**Finding the strain along [001] under uniaxial stress that gives NbSi2BiO8 (I-4m2) the wanted volume per atom**

This entry searches for the strain along [001] under uniaxial stress at which the volume per atom of NbSi2BiO8 (I-4m2) is 11.869 Å³, allowing 0.005 Å³. PBEsol calculations in CP2K 2026.2 supply the values. The setup allows runs at 0, +0.75, +1.5 and +2.25 %, with no settings in between or beyond these.

I start at 0 %, which gives 11.768 Å³. The value so far is too low. Since stretching a crystal usually gives it more volume, the next run moves to +0.75 %, which gives 11.802 Å³. The straight line through the two latest points crosses the target at roughly +2.23 %. At +2.25 %, the nearest setting, the value is 11.869 Å³. This meets the target of 11.869 Å³ within the tolerance, which ends the search.